Target: a density of 10.4 g/cm³, within 0.2 g/cm³, among 12 crystals of four elements. Method: WC in SIESTA, one candidate per run.

For every candidate, the mean atomic mass is known in advance:

```
candidate,mean atomic mass (u)
InAuPdSb (P3m1),135
MnFe2CoNi8 (Pmmm),58
Mn2Zn2Te3Se (P3m1),88
Ba4HfSnO8 (C2/m),70
Al4SbAs2P (P-42m),51
Ge4TeSe2S (Pmm2),76
ScGa2InS6 (R3),49
Nb6AlSiC4 (P-6m2),55
Mg3Pb2As2O2 (I4/mmm),74
Hf2GeSnO8 (Cmm2),56
MgZn2CdO4 (Pm),41
CaZnSO (Pmm2),38
```

In earlier results for crystals of four elements, those with a higher mean atomic mass mostly also had a higher density. This trend is used to decide which candidate to try next. Starting with Hf2GeSnO8, the calculated density is 7.9 g/cm³. The value is too low. We move to a higher mean atomic mass and take Mn2Zn2Te3Se (88 u), which gives 6.6 g/cm³. The rule of thumb fails for Mn2Zn2Te3Se, whose result moved away from the target. The mean atomic mass is not all that counts, and further candidates are tried. Since the value is too low, the next crystal should have a higher mean atomic mass. The choice is InAuPdSb, at 135 u, and it yields 10.4 g/cm³. That is within the tolerance, so this is the crystal the search was meant to find.